**Finding the biaxial strain in the (001) plane at which SrF2 (fluorite) reaches a target maximum zone-centre phonon frequency without LO shift**

Using VASP at the PBEsol level, I search for the biaxial strain in the (001) plane that brings the maximum zone-centre phonon frequency without LO shift of SrF2 (fluorite) to 296.63 cm⁻¹, with a tolerance of 2.00 cm⁻¹. I could only run calculations at -2.4, -1.6, -0.8 and 0 %, so the answer is restricted to these settings.

The initial run at 0 % gives a value of 284.17 cm⁻¹. My first result, obtained at one limit of the settings, was below the target. With only one direction left to explore, I ran -0.8 % next and obtained 292.32 cm⁻¹. The last step helped but did not go far enough. A run further on, at -1.6 %, yields 300.22 cm⁻¹. I could not find a setting that reaches 296.63 cm⁻¹ within the tolerance. The neighbouring settings -1.6 % and -0.8 % bracket the target, yet both miss it. I report -1.6 % as the closest, at 300.22 cm⁻¹, and a straight line between the two results crosses the target at roughly -1.24 %.